The task is to find, among 10 films with (10-10) faces that contain sulfur, one with a minimum direct gap of 2.235 eV within 0.060 eV. The minimum direct gap is calculated with PBE in GPAW, candidate by candidate. The mean nearest-neighbour distance of each candidate is known from earlier calculations:

| candidate | crystal structure | film | mean nearest-neighbour distance (Å) |
|---|---|---|---|
| ZnPbSeS(10-10) | P6_3mc | 10.2 Å | 2.52 |
| GaInS3(10-10) | R32 | 7.4 Å | 2.39 |
| CdS(10-10) | P6_3mc | 3.6 Å | 2.47 |
| Ge2TeS(10-10) | – | 7 Å, S at the surface | 2.70 |
| Mg3Cd3Te2SeS3(10-10) | P31m | 13.0 Å | 2.53 |
| ScInS3(10-10) | P6_3/mmc | 3.6 Å | 2.52 |
| CaMgS2(10-10) | R-3m | 6.7 Å | 2.51 |
| NaNbS2(10-10) | P6_3/mmc | 5.9 Å | 2.53 |
| ZnS(10-10) | wurtzite | 10.0 Å | 2.30 |
| Sn2PbS3(10-10) | P-3m1 | 3.6 Å | 2.57 |

For films with (10-10) faces that contain sulfur, earlier results link a larger mean nearest-neighbour distance mostly to a smaller minimum direct gap. The next candidate is chosen accordingly.

We start with ZnPbSeS(10-10). Its minimum direct gap comes out as 1.425 eV.

Too low. We move to a smaller mean nearest-neighbour distance and take GaInS3(10-10) (2.39 Å), which gives 1.350 eV.

The result for GaInS3(10-10) runs against the rule of thumb, showing that mean nearest-neighbour distance is not the only factor. We continue. Since the value is too low, we pick ZnS(10-10), whose mean nearest-neighbour distance is smaller at 2.30 Å. The result is 2.226 eV.

That matches the target of 2.235 eV, so this crystal is the one sought. The search ends after three runs.